We require a crystal, from 11 crystals of three elements, whose bulk modulus is 292.98 GPa (tolerance 10.00 GPa). Each candidate is calculated in turn with MACE 0.3.16 at the MACE-MPA-0 level.

The table below lists the mean nearest-neighbour distance of every candidate, as obtained in earlier calculations.

| candidate | structure | mean nearest-neighbour distance (Å) |
|---|---|---|
| Hf2VN3 | P-3m1 | 2.18 |
| WSiGe | Ibam | 2.62 |
| BaNa2S2 | P-3m1 | 2.92 |
| LiInSn | half-Heusler | 2.93 |
| GaIn6As7 | R3 | 2.62 |
| HfTaN | Pmn2_1 | 2.20 |
| Sc4AlN5 | R-3m | 2.21 |
| Hg3Te2S | I-4m2 | 2.77 |
| ReMoB2 | I4_1md | 2.06 |
| Mn3Fe3Sn2 | P-6m2 | 2.54 |
| PtSn3Te8 | P-3m1 | 2.86 |

The selection draws on earlier results for crystals of three elements, in which a larger mean nearest-neighbour distance has mostly been accompanied by a lower bulk modulus.

First candidate: LiInSn, giving a bulk modulus of 30.59 GPa. This is below the target, so a crystal with a smaller mean nearest-neighbour distance was chosen next: Hf2VN3, whose mean nearest-neighbour distance is 2.18 Å. It gives 264.18 GPa. The straight line through the two latest results meets the target at a mean nearest-neighbour distance of about 2.09 Å. Among the remaining crystals ReMoB2, with 2.06 Å, is closest, and its result is 385.26 GPa. Outcome: no match found. The guiding rule, taken together with the results so far, places the mean nearest-neighbour distance of the required crystal between 2.06 Å and 2.18 Å. No untried candidate lies in that interval. Closest result recorded: Hf2VN3, with 264.18 GPa.